Using PBE in VASP 6.6.1, we look for the biaxial strain in the (010) plane that brings the volume per atom of AlCu3 (Pmmn) to 12.499 Å³, within 0.010 Å³. You may choose only among -0.5, 0, +0.5 and +1 %, since no other settings can be run.

At 0 %, the first run gives a value of 12.534 Å³. To correct a value that is too high, we use the fact that stretching a crystal usually gives it more volume. This leads to -0.5 %, and the run gives 12.474 Å³. Here the search stops without success. The results for the neighbouring settings -0.5 % and 0 % fall on opposite sides of 12.499 Å³, and both miss the tolerance. The closer one is -0.5 %, at 12.474 Å³. A straight-line estimate between them gives about -0.29 %.